# Matching a target in-plane stress in BaSrTi2O6 (Cm) by varying the biaxial strain in the (001) plane

For BaSrTi2O6 (Cm), an in-plane stress of 1.84 GPa is wanted, within 0.40 GPa. The biaxial strain in the (001) plane that gives it is found from MACE-MPA-0 calculations in MACE 0.3.16. Only the settings -3, -1.5, +1.5 and +3 % are available for runs.

First, −3 % is tried. It gives −5.11 GPa.

−1.5 % is chosen next. The reason is that the current value is too low and more stretching needs more tensile stress. The run at −1.5 % gives −1.95 GPa.

From a linear estimate, the target is expected near +0.3 %. So +1.5 % is used, as the closest setting. The result is 1.65 GPa.

This is within the tolerance, and the search ends.